**Biaxial strain in the (0001) plane needed for a chosen density in GaAlSb2 (R3m)**

I want the biaxial strain in the (0001) plane at which the density of GaAlSb2 (R3m) reaches 4.721 g/cm³, within 0.005 g/cm³. I calculate it with PBE+D3 in CP2K 2026.2. The available settings are 0, +0.5, +1 and +1.5 %, and nothing in between.

Starting point +1.5 %. Result: 4.651 g/cm³.

So far the result is too low. I know that stretching a crystal usually lowers its density. That points to +0.5 %, and there I got 4.721 g/cm³.

That is within the tolerance, so I stop here.